This section determines the biaxial strain in the (010) plane at which WMo3S8 (Imm2) attains a mean nearest-neighbour distance of 2.424 Å, with a tolerance of 0.001 Å. All runs use rev-vdW-DF2 in Quantum ESPRESSO. The available runs are limited to -2, -1, 0, +1 and +2 %.

The first run, at 0 %, gives 2.411 Å. The current value is too low. Since stretching a crystal usually moves its atoms apart, the setting should move accordingly. The next run uses +2 %. Its value is 2.425 Å. This value is close enough to the target of 2.424 Å. No further run is needed.